The ionisation energy of AlInAsP (Pm) depends on the thickness of a film with (010) faces. We look for the thickness of a film with (010) faces that gives 5.30 eV, within 0.01 eV. For this we run PBEsol calculations in GPAW 26.7.0. The runs are limited to 6.1, 10.2, 14.3 and 18.4 Å.

A first run at 18.4 Å gives 5.22 eV. The first run was made at an extreme setting. Its result was too low. That leaves only the settings on one side. The next choice is 10.2 Å, which gives 5.27 eV.

The step went in the right direction. It was not large enough. At 6.1 Å we get 5.30 eV. The value lies within the tolerance. We stop after three runs.

The table below lists all runs described above, in the order in which they were made.

```
thickness (Å)  ionisation energy (eV)
18.4                             5.22
10.2                             5.27
6.1                              5.30
```